Which strain along [110] under uniaxial stress brings the band gap of Zr3SiO8 (P-43m) to 3.76 eV, give or take 0.01 eV? Runs with PBEsol in VASP settle it. The available runs cover 0, +1.2, +2.4 and +3.6 % and nothing in between.

At 0 %, the first calculation yields 3.93 eV. The search began at one boundary of the settings, where the value proved too high. Moving to the only side left, it tries +1.2 % and finds 3.84 eV.

The last two results, joined by a straight line, suggest about +2.3 %. At +2.4 %, the nearest setting on offer, the value is 3.76 eV. That meets the target: at +2.4 %, the value is 3.76 eV, after three runs in all.